## Target minimum direct gap for NbAlO4 (Cmmm): search over strain along [001] under uniaxial stress

The aim is to find the strain along [001] under uniaxial stress at which the minimum direct gap of NbAlO4 (Cmmm) reaches 3.107 eV, within 0.009 eV. This is determined by calculations with G0W0@PBE in VASP. The crystal structures had been relaxed beforehand with LDA. Calculations are available only at the following settings: 0, +1, +2 and +3 %.

A first calculation at 0 % gives 3.027 eV. The first run used the extreme setting at one end of the available range, and its value was already too low. Only settings on one side of it could therefore raise the value, and the next run used +1 %, which gave 3.080 eV. The last step went in the right direction but not far enough. The next run, further on at +2 %, gives 3.126 eV. Neither +1 % nor +2 % gives a result within the tolerance of the target value, although the target of 3.107 eV lies between their results and no setting lies between them. The best available result is 3.126 eV, at +2 %. By linear interpolation, the target would be reached near +1.6 %.

Table of all runs, listed in the order in which they were carried out:

```
strain (%)  minimum direct gap (eV)
0                             3.027
1                             3.080
2                             3.126
```